Matching a desired maximum zone-centre phonon frequency without LO shift within a set of crystals of space group P-3m1

The question here is which of 15 crystals of space group P-3m1 has a maximum zone-centre phonon frequency without LO shift of 455 cm⁻¹, within 10 cm⁻¹. The maximum zone-centre phonon frequency without LO shift is calculated with SevenNet-l3i5+D3(BJ) in SevenNet 0.13.0, one candidate at a time.

Earlier calculations give the volume per atom for every candidate, as listed in the following table.

```
candidate	volume per atom (Å³)
GdY2N3	14.73
Li2HfN2	9.65
Na3LiS4	19.40
ZnAl2SnO6	11.17
ScGa2InO6	11.44
LuScF6	12.93
Ca2Al2Se5	25.49
ZnB2I8	37.45
YScF6	13.53
ZrHfS4	21.85
ScAl2GaO6	10.09
Li2SnN2	9.96
YScAl2O6	11.11
YGa2InO6	12.18
GaInCu2O4	12.45
```

In earlier results for crystals of space group P-3m1, the volume per atom and the maximum zone-centre phonon frequency without LO shift mostly move in opposite directions, those with a larger volume per atom having a lower maximum zone-centre phonon frequency without LO shift. We follow this trend in choosing.

1. A first calculation for LuScF6 yields a maximum zone-centre phonon frequency without LO shift of 598 cm⁻¹.
2. Since the result is too high, we move to Na3LiS4, whose volume per atom of 19.40 Å³ is larger. Its result is 407 cm⁻¹.
3. A linear estimate from the last two results suggests a volume per atom near 17.77 Å³. The closest remaining candidate is GdY2N3, at 14.73 Å³, which yields 544 cm⁻¹.

Here the search comes to an end without success. According to the guiding rule and the values computed so far, the wanted crystal should have a volume per atom from 14.73 Å³ to 19.40 Å³, but no untried candidate lies in that range. The nearest result was that of Na3LiS4, 407 cm⁻¹.